Among 15 crystals of four elements, the question is which has a mean nearest-neighbour distance of 2.379 Å, within 0.030 Å. To answer it, candidates are calculated in turn with PET-OMat-S in UPET. The mean atomic mass of each candidate is already known and is listed in the table below.

| candidate | mean atomic mass (u) |
|---|---|
| Sr2MgWO6 (I4/m) | 47.94 |
| WMo3Si4Ge4 (I4mm) | 72.88 |
| NiCuAgBi (F-43m) | 109.77 |
| CdNi6Hg2Pb3 (P-6m2) | 123.95 |
| Mg3Zn3Cd2Se8 (Cmm2) | 70.35 |
| LaZrGa2Pb2 (Amm2) | 130.66 |
| La2MnAlO6 (R-3) | 45.57 |
| Co2PtRuSi8 (Pmm2) | 53.22 |
| ZrHfMo2Si2 (Pmc2_1) | 86.30 |
| NiPtSiGe (P2_1/m) | 88.62 |
| Zn2CdCuO4 (P3m1) | 46.34 |
| VMoSi2Ge2 (F222) | 58.05 |
| ZrHf4TiN6 (C2/m) | 78.09 |
| CdCu2PbTe4 (I-42m) | 119.64 |
| BaMoP2O8 (P-3m1) | 35.27 |

For crystals of four elements, previous results suggest a simple guide: where the mean atomic mass is higher, the mean nearest-neighbour distance is mostly larger as well. The candidates are picked with this in mind.

We begin with ZrHf4TiN6. Its mean nearest-neighbour distance comes out as 2.227 Å. That is too low, so the next candidate has a higher mean atomic mass: NiPtSiGe, with 88.62 u. It gives 2.390 Å. With this result the search is complete, and this is the crystal that was looked for.